## The effective electron mass we want: a search through crystals of space group P-6m2

The question is which of 14 crystals of space group P-6m2 has an effective electron mass of 0.141 mₑ, within 0.030 mₑ. I calculate the effective electron mass with r2SCAN in VASP, one candidate at a time. Here is the minimum direct gap for each candidate, as known from earlier calculations.

```
candidate,minimum direct gap (eV)
Ba2Li2CS,0.9
CsZnSb,0.9
Y2Te2S,1.8
KCdGeO3F,1.5
HgPb5S6,1.5
BaSrPt2O6,2.3
La2ZrS2N2,0.6
Ga2CuAgO4,1.5
KSrCO3F,4.7
Mg4As2Te,1.4
KBaGeO3F,3.4
Sc5GaN6,1.9
RbSrCO3F,4.8
NaSrCO3F,4.2
```

I let earlier results for crystals of space group P-6m2 guide the choice. In those, the effective electron mass is mostly larger where the minimum direct gap is larger.

I start with CsZnSb, which gives 0.073 mₑ. That is too low, so I take a crystal with a larger minimum direct gap next: Mg4As2Te, whose minimum direct gap is 1.4 eV. It gives 0.158 mₑ. This lies within the tolerance, so the search ends with this crystal after two runs.